Computational search for a given volume per atom in crystals of three elements

Among 13 crystals of three elements, one with a volume per atom of 20.09 Å³, within 0.90 Å³, is sought. The volume per atom is calculated for one candidate at a time at the PBE level with VASP 6.6.1.

The candidates are listed below together with their known mean atomic masses.

| candidate | structure | mean atomic mass (u) |
|---|---|---|
| Al4B2Te3 | P6/mmm | 56.9 |
| Ga4SbAs3 | P-4m2 | 78.2 |
| LiHf2O2 | P4/mmm | 79.2 |
| V3AlN4 | P4/mmm | 29.5 |
| Lu3TlSe5 | P-62m | 124.9 |
| B2SbP3 | P-3m1 | 39.4 |
| MgCd3Te4 | C2 | 109.0 |
| Zn3BeTe4 | I-42m | 89.4 |
| BeSn2S3 | P4/mmm | 57.1 |
| WSbSe3 | cubic perovskite | 108.5 |
| Mg3ZnC | I4mm | 30.1 |
| Pd2PtSe6 | P-3m1 | 98.0 |
| Ta2SiN2 | P-3m1 | 83.6 |

For crystals of three elements, it is known from earlier results that the volume per atom is mostly larger where the mean atomic mass is higher. This relation is applied when candidates are chosen. For Pd2PtSe6, chosen as the starting candidate, the volume per atom is found to be 21.06 Å³. The value exceeds the target, so a candidate with a lower mean atomic mass is chosen. For Zn3BeTe4 (89.4 u), 27.75 Å³ is obtained. The result for Zn3BeTe4 moves away from the target, contrary to the rule of thumb, indicating that mean atomic mass alone does not determine the outcome. The search is continued. A lower mean atomic mass is sought next because the value is too high, and BeSn2S3, with a mean atomic mass of 57.1 u, gives 20.23 Å³. The target of 20.09 Å³ is thus met by this crystal, and no further candidates were examined.